For Ni3Ag3Sn2 (Pm), the biaxial strain in the (001) plane is varied until the mean nearest-neighbour distance reaches 2.6277 Å within 0.0004 Å, with each run calculated by PET-OMat-S in UPET. At settings other than 0, +1.2, +2.4 and +3.6 %, no runs could be done.

We start at +3.6 %, which gives 2.6313 Å.

Up to this point the value was too high. It is known that stretching a crystal usually moves its atoms apart, so the search moved to +1.2 % and obtained 2.6278 Å. The target is reached at +1.2 %, where the value is 2.6278 Å. The search took two runs.